**Locating a wanted mean nearest-neighbour distance among crystals that contain oxygen**

Which of 12 crystals that contain oxygen reaches a mean nearest-neighbour distance of 1.62 Å, within 0.04 Å? To answer this, the mean nearest-neighbour distance is calculated with PET-OMat-S+D3(BJ) in UPET 0.3.1, one candidate after another.

Each candidate's mean atomic mass is available beforehand and is given in the following table.

| candidate | mean atomic mass (u) |
|---|---|
| ZnO (wurtzite) | 40.7 |
| LiYS2O8 (Amm2) | 24.0 |
| BaSrHf2O6 (P4/mmm) | 67.8 |
| Mg3Zn5O8 (Cm) | 33.0 |
| Sr2BiAsO6 (I4/m) | 55.5 |
| ZrTiPb2O6 (Imm2) | 64.9 |
| La2SO2 (P-3m1) | 68.4 |
| GeSnO3 (C2/m) | 47.9 |
| KScSn2O6 (Amm2) | 41.7 |
| Y2O3 (P-3m1) | 45.2 |
| HfSiCO6 (P1) | 35.0 |
| Bi2Te2O (P4/nmm) | 137.8 |

Previous results for crystals that contain oxygen suggest a common trend: where the mean atomic mass is higher, the mean nearest-neighbour distance is mostly larger as well, and the search draws on this.

1. Starting with BaSrHf2O6, the calculation gives a mean nearest-neighbour distance of 2.24 Å.
2. Since this is too high, a crystal with a lower mean atomic mass is taken next: LiYS2O8, with a mean atomic mass of 24.0 u, which gives 1.60 Å.

This crystal thus meets the target of 1.62 Å, which concludes the search.